## Screening crystals that contain yttrium by Young's modulus

The task is to find which of 12 crystals that contain yttrium has a Young's modulus of 75.1 GPa, within 9.0 GPa. The Young's modulus is calculated for one candidate at a time, with PET-OMAD-S in UPET 0.3.1.

The formation energy of every candidate is known from earlier calculations. It is listed below.

| candidate | structure | formation energy (eV/atom) |
|---|---|---|
| Y9Sc2InN12 | C2/m | -1.7225 |
| YGa2N3 | Immm | -0.6577 |
| YSc3Al3In2N9 | P31m | -1.2332 |
| YPd2Pb | Heusler | -0.7058 |
| YAlN2 | R-3m | -1.4158 |
| Y4AsP3 | Pm-3m | -1.6574 |
| NaYZnN2 | I4mm | -0.6381 |
| YHfN2 | R-3m | -1.9856 |
| KYAg10 | P6/mmm | -0.0206 |
| YSc2InN4 | Cccm | -1.4223 |
| YScB4N6 | Cm | -1.3043 |
| Y6ScGaN8 | P2/m | -1.6330 |

Earlier results for crystals that contain yttrium show a trend. Those with a higher formation energy mostly have a lower Young's modulus. This guides the choice. The rule applies only to crystals that contain yttrium.

1. The search starts with YHfN2. The result is 360.1 GPa.
2. This lies above the target. The search moves to a higher formation energy. The candidate is KYAg10 (-0.0206 eV/atom), and it gives 80.5 GPa.

It matches the target of 75.1 GPa. The search stops after two runs.